The task is to determine at which strain along [100] under uniaxial stress the minimum direct gap of SiO2 (rutile) comes to 7.21 eV within 0.01 eV. Each run is an HSE06 calculation in Quantum ESPRESSO. We start from structures that had already been relaxed with PBE. In this exercise the calculations can be carried out only at the settings -1.6, -0.8, 0, +0.8 and +1.6 %, so the answer must be chosen from among these values.

At -0.8 %, the starting point, the result is 7.24 eV.

Because the value is too high and one point fixes no direction, we take a second point at -1.6 %, where we find 7.29 eV.

The straight line through the two latest runs meets the target at about -0.32 %. Taking the nearest available setting, 0 %, we find 7.19 eV.

No available setting meets the tolerance. The target of 7.21 eV lies between the results for the neighbouring settings -0.8 % and 0 %, but both miss it by too much. Of the two, 0 % comes closest, giving 7.19 eV, and a straight-line interpolation between them places the target at about -0.32 %.